The aim is to find the biaxial strain in the (001) plane at which CoPt3Ge4 (Pm) has a mean nearest-neighbour distance of 2.4644 Å, to within 0.0005 Å. Each run uses PBE in VASP 6.6.1. Calculations are available only at 0, +0.75, +1.5 and +2.25 %.

A first calculation at 0 % yields 2.4542 Å. The current result is too low, and stretching a crystal usually moves its atoms apart. This points to +0.75 % as the next setting. The run there gives 2.4581 Å.

A linear estimate from the last two results puts the target near +1.96 %. The closest setting available, +2.25 %, gives 2.4646 Å. The target was 2.4644 Å. This result is within the tolerance, so no further run is needed.